### Search among crystals of space group R3m for a target band gap

This search runs through 12 crystals of space group R3m one at a time, calculating the band gap with LDA in CP2K, until one gives 0.441 eV within 0.060 eV. All calculations start from structures relaxed earlier with r2SCAN.

The mean atomic mass of every candidate is already known and is listed below.

| candidate | mean atomic mass (u) |
|---|---|
| Al7As6P | 48 |
| GaInAsN | 68 |
| Al7Sb3As4 | 61 |
| Zn2Cd2HgS5 | 72 |
| Cu3Ag3Sn2 | 94 |
| Ga5Sb3P2 | 78 |
| Al5Sb3P2 | 56 |
| Al4Cd2S7O | 41 |
| GaB4N5 | 18 |
| AlBPN | 21 |
| Al4As3P | 45 |
| In5Sb3P2 | 100 |

The choice of the next candidate follows a trend from earlier results for crystals of space group R3m: where the mean atomic mass is higher, the band gap is mostly smaller. For Ga5Sb3P2, the first candidate, the band gap is 0.000 eV. The result falls short of the target. Next comes Al7Sb3As4, whose mean atomic mass is lower at 61 u. Result: 0.466 eV. The crystal meets the criterion, so no further candidate is needed. Total: two runs.